### Finding the strain along [001] under uniaxial stress that gives ScTaPb2O6 (Amm2) a set uniaxial stress

Goal: a uniaxial stress of -1.42 GPa ± 0.10 GPa for ScTaPb2O6 (Amm2), by varying the strain along [001] under uniaxial stress. Calculations: MACE-MPA-0, MACE 0.3.16. Runs can be made at -1, -0.5, +0.5 and +1 % only.

The run at -0.5 % comes out at -0.71 GPa.

So far the value is too high, and more stretching needs more tensile stress. This points to -1 %, giving -1.43 GPa.

This is within the tolerance of the target, so the search ends.